Finding the biaxial strain in the (001) plane that gives Mg3TeC (Pm-3m) the wanted in-plane stress

So here's the problem: for Mg3TeC (Pm-3m), what biaxial strain in the (001) plane gives an in-plane stress of -2.3 GPa, to within 0.2 GPa? We'll work it out with PBE calculations in Quantum ESPRESSO. The set of possible runs is limited to -1.6, -0.8, +0.8 and +1.6 %.

The first run, at -0.8 %, gives -1.1 GPa. The current value is too high. It is known that more stretching needs more tensile stress. Following that, the next setting is -1.6 %, with a result of -2.3 GPa. At -1.6 %, with -2.3 GPa, we're within the tolerance, and we can stop after two runs.